### NiPtF6 (R-3): finding the right biaxial strain in the (0001) plane for a target density

What biaxial strain in the (0001) plane puts the density of NiPtF6 (R-3) at 6.860 g/cm³? Within 0.010 g/cm³ is good enough. We try settings one by one with LDA in Quantum ESPRESSO 7.5. Runs are possible at -1.5, -0.75, 0, +0.75 and +1.5 %. That's the full list.

We start at -0.75 %. That gives 6.972 g/cm³. Right now we are too high. Here is the physics: stretching a crystal usually lowers its density. That points to 0 %. The result is 6.920 g/cm³. A linear estimate from the last two runs says about +0.87 %. Closest available is +0.75 %. It gives 6.866 g/cm³. Close enough to 6.860 g/cm³. We can stop.

Here are all the runs, in the order we made them.

| strain (%) | density (g/cm³) |
|---|---|
| -0.75 | 6.972 |
| 0 | 6.920 |
| 0.75 | 6.866 |